A crystal with a density of states near the Fermi level of 0.989 states/eV per atom within 0.020 states/eV per atom is sought among 8 crystals that contain iridium. The calculations, performed one candidate at a time, employ rVV10 in VASP 6.6.1.

The candidates and their known mean atomic mass are listed as follows.

```
candidate	mean atomic mass (u)
CuIrWMo (Pmm2)	133.9
IrWO5 (I4mm)	65.2
IrRuSe4 (P2/m)	101.5
V3Ir (Pm-3n)	86.3
TiIrSe4 (P2/m)	92.7
IrMoSe4 (P2/m)	100.7
Ni2IrSi6 (P-3m1)	53.1
IrOsS4 (P2/m)	85.1
```

As earlier results for crystals that contain iridium show, candidates whose mean atomic mass is higher usually have a density of states near the Fermi level that is higher as well. The search is steered by this trend.

The initial candidate, IrRuSe4, returns a density of states near the Fermi level of 1.061 states/eV per atom. With the result too high, TiIrSe4 is selected for its lower mean atomic mass (92.7 u). Its calculated value is 0.535 states/eV per atom. A linear estimate places the target at a mean atomic mass of about 100.3 u. Among the candidates still available, IrMoSe4 (100.7 u) lies nearest and returns 0.701 states/eV per atom. The search thus closes without a result. Within the framework of the guiding rule, the results indicate that the wanted crystal should have a mean atomic mass from 100.7 u to 101.5 u, a range that contains none of the untried candidates. The closest result, obtained for IrRuSe4, was 1.061 states/eV per atom.